Using PBEsol in VASP 6.6.1, the ionisation energy is calculated for one candidate after another, in order to find which of 11 films that contain phosphorus reaches 4.819 eV within 0.090 eV. Before these calculations, the structures were relaxed with PBE. The table below lists the band gap of each candidate, as obtained in earlier calculations.

| candidate | crystal structure | film | band gap (eV) |
|---|---|---|---|
| InP(110) | zinc blende | 16.9 Å | 0.82 |
| MgSiP2(010) | Pna2_1 | 4.0 Å | 1.66 |
| ZnGeP2(110) | I-42d | 3.9 Å | 1.29 |
| Si2P2O(010) | Cmc2_1 | 12.7 Å | 0.98 |
| NaSrP(10-10) | P-62m | 6.7 Å | 0.37 |
| Ga2AsP(11-20) | P3m1 | 4.0 Å | 1.84 |
| ZnGeAsP(11-20) | R3m | 8.0 Å | 0.24 |
| CaCuP(11-20) | P6_3/mmc | 8.1 Å | 0.72 |
| AlP(110) | zinc blende | 3.9 Å | 2.23 |
| Al2PN(11-20) | R3m | 7.0 Å | 1.30 |
| ZnSiAsP(11-20) | R3m | 7.8 Å | 0.15 |

Among films that contain phosphorus, a larger band gap has in earlier results mostly gone with a higher ionisation energy, and the search is guided accordingly. The first candidate is Si2P2O(010), whose ionisation energy comes out as 5.247 eV. The result lies above the target. The next choice is therefore CaCuP(11-20), whose band gap of 0.72 eV is smaller. Its result is 3.728 eV. The last two results suggest, by a linear estimate, a band gap of about 0.91 eV. InP(110) is closest among those left, at 0.82 eV. It yields 5.180 eV. The search therefore ends without a match. On the evidence of the results so far and the rule that guided the search, the wanted crystal should have a band gap between 0.72 eV and 0.82 eV, yet none of the untried candidates falls within that interval. The closest value obtained was that of InP(110), at 5.180 eV.